Pressure as a means of setting the density of Al2Co4Si3Ge (Cm)

At which pressure does the density of Al2Co4Si3Ge (Cm) come to 6.0 g/cm³, to within 0.1 g/cm³? Calculations with PBEsol in VASP are used to answer this. Calculations are available only at the following settings: 0, 5, 10 and 15 GPa.

A first calculation at 10 GPa returns 6.3 g/cm³. So far the result is too high. It is known that pressure raises the density. The search therefore moves to 5 GPa, which yields 6.2 g/cm³. The last step moved the value in the right direction but not far enough, so the next run is made further on, at 0 GPa. It gives 6.0 g/cm³. This value meets the target of 6.0 g/cm³ within the tolerance, which concludes the search.

A complete list of the runs, arranged in the order in which they were made, is given in the table below.

| pressure (GPa) | density (g/cm³) |
|---|---|
| 10 | 6.3 |
| 5 | 6.2 |
| 0 | 6.0 |